**Reaching a chosen volume per atom in Ti2In3Au3 (Amm2) by adjusting pressure**

We want to find the pressure at which Ti2In3Au3 (Amm2) attains a volume per atom of 17.987 Å³, to within 0.040 Å³. This is done with a series of calculations using PBEsol in SIESTA 5.4.2. The calculations, however, can only be carried out at 0, 1.5, 3, 4.5 and 6 GPa, and at no other settings.

At 0 GPa, the initial run gives a value of 18.448 Å³. The result up to this point is too high. It is known that pressure lowers the volume per atom, so the setting has to be shifted accordingly, and with 1.5 GPa the calculation gives 18.223 Å³. A straight line through the last two runs reaches the target at about 3.1 GPa. The nearest available setting is 3 GPa, and there the result is 18.015 Å³. Since this is within the tolerance, no further runs are needed, and the search ends after three runs.